Here we search 10 crystals of space group I-42m for a minimum direct gap of 2.689 eV, to within 0.100 eV. Each candidate is calculated in turn with r2SCAN, using VASP 6.6.1. Earlier calculations already give the formation energy of each candidate:

| candidate | formation energy (eV/atom) |
|---|---|
| Li3PO4 | -2.633 |
| InAgSi2O6 | -1.931 |
| ZnIn2Se4 | -0.753 |
| SrAl2SnO6 | -2.731 |
| Cd4Te3Se | -0.605 |
| Cu2HgSiTe4 | -0.154 |
| Al4CN2O | -1.560 |
| Ga2CdSnAs4 | -0.306 |
| CdAg2SiTe4 | -0.221 |
| K3AsS4 | -0.927 |

For crystals of space group I-42m, earlier data suggest the formation energy and the minimum direct gap mostly move in opposite directions: a higher formation energy usually means a smaller minimum direct gap. This steers the search.

First up is Al4CN2O, which gives 3.020 eV.

That is too high, so a crystal with a higher formation energy is next: K3AsS4, whose formation energy is -0.927 eV/atom. It gives 2.653 eV.

This crystal fits the target, and the search ends here.